## Searching crystals of space group C2/m for a target Young's modulus

We search 9 crystals of space group C2/m for one with a Young's modulus of 60.7 GPa within 4.0 GPa, calculating the Young's modulus with SevenNet-l3i5 in SevenNet 0.13.0 for one candidate at a time. Earlier calculations provide the volume per atom for every candidate, as the following table shows.

```
candidate   volume per atom (Å³)
CuIr                      14.183
Ca4TaPS8                  22.526
RbSrFe4As4                19.426
Ca2ZrTeO6                 13.908
Sr2HfRuO6                 13.226
ZrTi6N7                    9.983
Bi4PClO4                  19.482
SrZrNi4P4                 14.312
TaReSi2Pb2                18.239
```

Earlier results for crystals of space group C2/m show that those with a larger volume per atom mostly have a lower Young's modulus, and this trend guides the choice among the candidates.

1. We start with Ca2ZrTeO6, whose Young's modulus comes out at 160.1 GPa.
2. This is too high, so we turn to a crystal with a larger volume per atom: TaReSi2Pb2, with 18.239 Å³, gives 110.6 GPa.
3. Since the result is too high, the next candidate has a larger volume per atom. For Bi4PClO4 (19.482 Å³), we obtain 60.2 GPa.

This crystal meets the requirement, and no further candidates need checking.